Which of 14 crystals that contain hafnium has a maximum zone-centre phonon frequency without LO shift of 820 cm⁻¹, within 20 cm⁻¹? The candidates are calculated one by one with PBE in the unnamed code. The mean atomic mass of each candidate is already known and is listed below.

| candidate | mean atomic mass (u) |
|---|---|
| Sr2HfFeO6 (Fm-3m) | 50.56 |
| HfNbO4 (R-3m) | 55.90 |
| Zr4HfO10 (I4/m) | 46.89 |
| LiHf2BiO6 (P4/mmm) | 66.89 |
| ZrHfN2 (Pmmn) | 74.43 |
| HfSi2 (I4/mmm) | 78.22 |
| Mg2HfSnO6 (R3) | 44.18 |
| ZrHfCd2O6 (P4/mmm) | 59.05 |
| HfTiSi (P6_3/mmc) | 84.81 |
| ZrHfN2 (P4/nmm) | 74.43 |
| ZrHfO4 (P2/c) | 55.62 |
| CaHf2SnO6 (Amm2) | 61.18 |
| HfTi2VO8 (Pmmm) | 37.76 |
| Zr3HfO8 (C222) | 48.35 |

In earlier results for crystals that contain hafnium, the mean atomic mass and the maximum zone-centre phonon frequency without LO shift mostly move in opposite directions: a higher mean atomic mass goes with a lower maximum zone-centre phonon frequency without LO shift. This is used to select candidates. The first crystal calculated is Sr2HfFeO6, with the result 792 cm⁻¹. This is too low, so a crystal with a lower mean atomic mass is taken next: Zr3HfO8, whose mean atomic mass is 48.35 u. It gives 766 cm⁻¹. For Zr3HfO8, the result deviates further from the target, which the rule of thumb does not predict. Factors other than the mean atomic mass evidently contribute, and the search continues. As the value falls short of the target, the next candidate is chosen with a lower mean atomic mass. This is Mg2HfSnO6 (44.18 u), which yields 694 cm⁻¹. Contrary to expectation from the rule of thumb, the result for Mg2HfSnO6 moved away from the target. The mean atomic mass is thus only a partial guide, and the search goes on. With the value too low, HfTi2VO8 is chosen next for its lower mean atomic mass of 37.76 u. Its result is 818 cm⁻¹. This crystal is the one looked for, and no further candidates need to be examined.